## Finding the biaxial strain in the (010) plane that sets the strain normal to the plane of Si3GeO8 (P2/m)

We look for the biaxial strain in the (010) plane at which Si3GeO8 (P2/m) has a strain normal to the plane of −1.14 %. A deviation of up to 0.10 % is accepted. Each run is a CHGNet 0.3.0 calculation with the chgnet package. Only the settings -2, -1, +1 and +2 % are available for runs.

Starting point: −1 %. This gives 0.59 %. The last result is too high. The relevant physics is that a crystal that is stretched in a plane usually gets thinner across it. +2 % lies on the side this suggests. Its result is −1.16 %. This value is close enough to the target of −1.14 %. The search took two runs.